I have 10 crystals of three elements to choose from and want one with an effective hole mass of 0.15 mₑ, within 0.02 mₑ. The effective hole mass is calculated with PBEsol+D3(BJ) in VASP, candidate by candidate.

For each candidate, the band gap is known from earlier calculations and is given here.

```
candidate,band gap (eV)
GaAlSb2 (P-4m2),0.469
AlSbO3 (cubic perovskite),1.068
Al2TeSe (R3m),0.695
Al4SbAs3 (P-43m),0.607
LiAlSe2 (R3m),0.887
LiBeP (P4/nmm),1.033
AlGa2P3 (P6_3mc),1.304
Mg2AsN3 (Cmc2_1),2.724
Al4As3P (P-43m),1.176
In2SeS (R3m),0.487
```

I choose the next candidate using a trend from earlier results: in crystals of three elements, a larger band gap mostly comes with a larger effective hole mass.

1. For GaAlSb2, the first crystal I calculate, the result is 0.11 mₑ.
2. Too low, so the next candidate should have a larger band gap. I pick In2SeS, with 0.487 eV, which gives 0.15 mₑ.

With this crystal I have found the one with 0.15 mₑ, after two runs in all.